Problem: at which biaxial strain in the (0001) plane does the in-plane stress of In2AsP (R3m) reach -1.5 GPa, to within 0.3 GPa? We answer this with PBE+D3(BJ) calculations in CP2K. Keep in mind that calculations are available only at -2.4, -1.2, +1.2 and +2.4 %, so the answer has to be one of these settings.

At +2.4 %, the first calculation yields 2.7 GPa.

So far the result is too high. Recall that more stretching needs more tensile stress. Following that, we try -1.2 % next and obtain -1.5 GPa. The target is met within the tolerance, and the search is complete.